Finding the biaxial strain in the (0001) plane that gives LaRu3As2 (P6/mmm) a chosen volume per atom

The question for LaRu3As2 (P6/mmm) is at which biaxial strain in the (0001) plane its volume per atom reaches 17.43 Å³, within 0.03 Å³. We answer it with PBEsol calculations in VASP 6.6.1. It is worth keeping in mind that the runs are limited to a fixed set of settings, namely -1.6, -0.8, 0, +0.8 and +1.6 %.

A first calculation at 0 % yields 17.10 Å³. As stretching a crystal usually gives it more volume, and the present value is too low, the search moves towards +1.6 %. With this setting we obtain 17.41 Å³. This is within the tolerance of the target, so the search ends here.